This section searches 12 zinc vacancies for a crystal with a defect formation energy of 5.7 eV, allowing a deviation of 0.1 eV. Calculations with PBEsol in VASP are carried out for one candidate after another. Values of the outward shift of the neighbours for the candidates are known from earlier calculations and are collected below.

```
candidate   crystal structure                                                                                defect  mean outward shift of neighbours (Å)
MgZn5O6                    R3                                            Zn vacancy (site 1 of 3), cell of 23 atoms                                   0.2
ZnHgSeS                   R3m                                                          Zn vacancy, cell of 27 atoms                                   0.0
Zn3CdO4                  P3m1                                            Zn vacancy (site 1 of 3), cell of 31 atoms                                   0.2
TiZn2O4                P4_322                                            Zn vacancy (6-fold site), cell of 27 atoms                                   0.1
Mg2Zn3O5                 Imm2                                            Zn vacancy (site 1 of 2), cell of 29 atoms                                   0.2
Zn3CdSeS3                P3m1    Zn vacancy (next to 4 S), +3% biaxial strain in the (0001) plane, cell of 31 atoms                                   0.0
Mg3Zn3Se5O                 R3                                            Zn vacancy (site 1 of 3), cell of 23 atoms                                  −0.1
ZnS                    P6_3mc  Zn vacancy (site 2 of 2), +1.6% biaxial strain in the (0001) plane, cell of 31 atoms                                   0.0
ZnGeN2                   P3m1                                                          Zn vacancy, cell of 35 atoms                                   0.0
MgZn2S3                  P3m1                                            Zn vacancy (site 2 of 2), cell of 23 atoms                                   0.0
MgZn3S4                  P3m1                                            Zn vacancy (site 1 of 3), cell of 31 atoms                                   0.0
ZnCd3S4                 P-43m                                                          Zn vacancy, cell of 31 atoms                                  −0.1
```

In earlier results for zinc vacancies, those with a larger outward shift of the neighbours mostly had a higher defect formation energy. The search relies on this trend when choosing candidates.

Starting with the Zn vacancy in MgZn3S4, the search obtains a defect formation energy of 4.2 eV. Since the result is below the target, a crystal with a larger outward shift of the neighbours is chosen next. This is the Zn vacancy in MgZn5O6, whose outward shift of the neighbours is 0.2 Å, and its result is 5.7 eV. This is close enough to the target of 5.7 eV, and the search among the crystals ends here.